### Finding, among crystals that contain tin, a crystal that meets a required band gap

The question here is which of 9 crystals that contain tin has a band gap of 2.78 eV, within 0.07 eV. The band gap is calculated with MS2 in VASP, for one candidate at a time. The crystal structures used here had been relaxed beforehand with PBEsol. Each candidate's mean atomic mass is known beforehand, as the following table shows.

| candidate | structure | mean atomic mass (u) |
|---|---|---|
| In3Sn | Pmmn | 115.8 |
| Mg14SnSb | Amm2 | 36.3 |
| SnC2O6 | C222 | 26.5 |
| CoAg2SnS4 | I-42m | 65.2 |
| Cs2SnI5Br | I4mm | 122.1 |
| CaTi2SnO6 | Fm-3m | 35.1 |
| Ce2SnO6 | P-3m1 | 55.0 |
| Sn4TeSe2S5 | Cm | 76.7 |
| CuAu2Sn | P-6m2 | 144.0 |

Earlier results for crystals that contain tin show that those with a higher mean atomic mass mostly have a smaller band gap. This guides the choice among the candidates. A first calculation, for Cs2SnI5Br, gives 0.48 eV. Since the result falls short of the target, we turn to a lower mean atomic mass and take SnC2O6, with 26.5 u, which gives 2.75 eV. The value lies within the tolerance, so this is the crystal the search was meant to find.